**Which biaxial strain in the (0001) plane gives MgAl2SiO6 (P-3m1) the band gap we want**

Take MgAl2SiO6 (P-3m1). Which biaxial strain in the (0001) plane gives it a band gap of 2.52 eV, to within 0.09 eV? We'll find out by running r2SCAN in VASP 6.6.1. Structures first, then these numbers. The structures were relaxed with PBE+D3(BJ). The choices are -3, -1.5, 0, +1.5 and +3 %. Those are the only settings we can run.

We start at +3 %. That gives 1.22 eV.
Too low at the extreme setting. So we can drop that end and look only the other way. 0 % is next. The result is 2.07 eV.
A linear estimate from the last two runs says about -1.6 %. Closest available is -1.5 %. It gives 2.54 eV.
That is close enough to 2.52 eV. The search is done after three runs.

Here is the full list of runs, in the order they were done.

| strain (%) | band gap (eV) |
|---|---|
| 3 | 1.22 |
| 0 | 2.07 |
| -1.5 | 2.54 |